## Search for a target bulk modulus among crystals of space group P6_3/mmc

This section searches 8 crystals of space group P6_3/mmc for a crystal with a bulk modulus of 41 GPa, allowing a deviation of 1 GPa. Calculations with PBE+D3(BJ) in GPAW 26.7.0 are carried out for one candidate after another.

Values of the mean nearest-neighbour distance for the candidates are known from earlier calculations and are collected below.

<table>
<tr><th>candidate</th><th>mean nearest-neighbour distance (Å)</th></tr>
<tr><td>MoS2</td><td>2.399</td></tr>
<tr><td>GaTe</td><td>2.563</td></tr>
<tr><td>WS2</td><td>2.408</td></tr>
<tr><td>ZrSe2</td><td>2.700</td></tr>
<tr><td>HfSe2</td><td>2.687</td></tr>
<tr><td>WSe2</td><td>2.534</td></tr>
<tr><td>WO2</td><td>2.045</td></tr>
<tr><td>RuSe2</td><td>2.491</td></tr>
</table>

Earlier results for crystals of space group P6_3/mmc show that those with a larger mean nearest-neighbour distance mostly have a lower bulk modulus. This guides the choice of candidates.

Starting with WSe2, the search obtains a bulk modulus of 58 GPa. The result lies above the target, so the search turns to HfSe2, whose mean nearest-neighbour distance of 2.687 Å is larger. Its calculated value is 41 GPa. That result is within the tolerance, so this is the crystal that was sought.